## Which biaxial strain in its plane gives BSb (single layer) the mean nearest-neighbour distance we want?

For BSb (single layer), which biaxial strain in its plane gives a mean nearest-neighbour distance of 2.2318 Å, within 0.0040 Å? I find out by running PBE+D3(BJ) calculations in VASP 6.6.1. For this exercise, runs are possible at 0, +1.2, +2.4 and +3.6 % only.

I start at 0 % and get 2.1519 Å. The current result is too low. I use the fact that stretching a crystal usually moves its atoms apart to choose the side, and run +2.4 %. The result is 2.2036 Å. Drawing a straight line through the last two results, I expect the target near +3.7 %. I run the closest available setting, +3.6 %, and get 2.2294 Å. The result lies within the tolerance, so I am done after three runs.